Target: a lattice parameter a of 6.5635 Å for AlB7P8 (P-6m2), to within 0.0030 Å, by varying the pressure. Calculations were done with PBE+D3(BJ) in VASP. Only 0, 2, 4 and 6 GPa can be used as settings for the runs.

At 0 GPa the result is 6.5905 Å.

The current value is too high. As pressure usually shortens the lattice parameters, 2 GPa is the sensible next step, and it gives 6.5648 Å. This is close enough to 6.5635 Å, and the search ends after two runs.